To identify which of 13 crystals that contain phosphorus had a band gap of 1.8 eV within 0.1 eV, the candidates were calculated individually with HSE06@PBE in GPAW. The atomic positions and cell shapes were taken from an earlier relaxation with PBE.

The mean atomic mass of each candidate was already known and is listed in the following table.

```
candidate    structure  mean atomic mass (u)
Al3In3As2P4         Cm                    58
GaBPN              R3m                    31
Al3Ga3AsP5        Pmm2                    43
Al6AsP5           Pmm2                    33
ZnAgP2HO7          P-1                    29
Al2Ga2As3P        Fmm2                    56
Zn2GeP2I2           C2                    74
Al8GaInP10          Pm                    36
AlGaSbP             Cm                    62
NaSrP            P-62m                    47
TaAsP4O10           Pc                    34
LiPS3             C2/m                    27
SrGa2P2       P6_3/mmc                    58
```

In earlier results for crystals that contain phosphorus, crystals whose mean atomic mass was higher mostly had a smaller band gap. Candidates were chosen with this in mind. The first candidate was Al3Ga3AsP5, whose band gap came out as 2.1 eV. As the value exceeded the target, the next candidate was NaSrP, whose mean atomic mass was higher at 47 u. The result was 2.0 eV. A linear estimate based on the last two results gave a mean atomic mass of about 55 u. The candidate Al2Ga2As3P, with 56 u, was closest and resulted in 1.8 eV. With this result the search was complete, as the crystal met the target.